### Finding the biaxial strain in the (001) plane that gives YTaO4 (P2/c) the wanted density

To find the biaxial strain in the (001) plane that gives YTaO4 (P2/c) a density of 7.593 g/cm³ (within 0.010 g/cm³), I ran CP2K with PBEsol at several settings. We can only run it at -0.8, 0, +0.8 and +1.6 %.

The starting point was 0 %, which gave 7.669 g/cm³. So far the value is too high. Since stretching a crystal usually lowers its density, the next setting should be +1.6 %. It gives 7.508 g/cm³. From the last two runs, a linear estimate gives roughly +0.76 %. So I ran +0.8 %, the nearest setting. That gave 7.589 g/cm³. This lies within the tolerance of the target. The search took three runs.